### CuAg2Sn (P3m1): the pressure required for a given density

The pressure at which the density of CuAg2Sn (P3m1) reaches 9.5 g/cm³, within 0.1 g/cm³, was determined by calculations with PBE in VASP. No runs can be made at settings other than 0, 2.5, 5 and 10 GPa.

The first run, at 0 GPa, gave 8.8 g/cm³. The run so far gave a value that is too low, and pressure raises the density. This points towards 5 GPa, which was run next and gave 9.3 g/cm³. The last step went the right way but not far enough, so 10 GPa, further on, was run next. It gave 9.8 g/cm³. No setting was found that meets the tolerance. The target of 9.5 g/cm³ lies between the results for the neighbouring settings 5 GPa and 10 GPa, but neither is close enough. The closest is 5 GPa, with 9.3 g/cm³. A straight line between the two results reaches the target at about 7.0 GPa.